### Selection from crystals of space group Imm2 by band gap

The search covers 10 crystals of space group Imm2, with a target band gap of 1.2 eV and a tolerance of 0.2 eV. The band gap of one candidate at a time is calculated with HSE06@PBE in GPAW 26.7.0. The geometries used here had been relaxed with r2SCAN.

Each candidate is listed below with its mean atomic mass, which is already known.

| candidate | mean atomic mass (u) |
|---|---|
| NaNO2 | 17.25 |
| ZrSi2GeO8 | 29.00 |
| Al2InAs3 | 65.59 |
| Al2InSbAs2 | 73.40 |
| Zn2CdWO6 | 52.30 |
| NaLaHf2O6 | 61.49 |
| B3AsP2 | 28.22 |
| CsRbPdBr5F | 82.59 |
| Cd3Te2Se | 111.90 |
| SrCaZr2O6 | 40.61 |

Earlier results for crystals of space group Imm2 show that a higher mean atomic mass mostly comes with a smaller band gap. This trend guides the choice of candidates.

The calculation for SrCaZr2O6, chosen first, gives a band gap of 5.6 eV. Since the value exceeds the target, a crystal with a higher mean atomic mass is chosen next. This is Cd3Te2Se, at 111.90 u, which gives 1.2 eV. This crystal therefore meets the criterion, and the search stops after two runs.